We seek, among 9 crystals that contain gold, a crystal whose mean nearest-neighbour distance is 2.6948 Å to within 0.0070 Å. Each candidate is calculated in turn using HSEsol in the unnamed code. For all candidates, the mean atomic mass is available beforehand:

| candidate | mean atomic mass (u) |
|---|---|
| InAu (NiAs type) | 155.9 |
| In5Au6Bi (R32) | 163.7 |
| Au3Pt2 (R-3m) | 196.2 |
| Cu5Au5Sn2 (P2) | 128.3 |
| GaAu5P (P4/mmm) | 155.1 |
| InAu6Bi5 (R32) | 195.1 |
| Cu3Au (P6_3/mmc) | 96.9 |
| InAuSn (half-Heusler) | 143.5 |
| InAu2Bi (P-6m2) | 179.4 |

Among crystals that contain gold, a higher mean atomic mass mostly goes with a larger mean nearest-neighbour distance, according to earlier results. The search uses this rule. The first run concerns In5Au6Bi and gives 2.7750 Å. This result is too high. A crystal with a lower mean atomic mass is tried next. That is Cu5Au5Sn2, with a mean atomic mass of 128.3 u. It gives 2.6947 Å. The condition is satisfied, and the search is complete after two runs.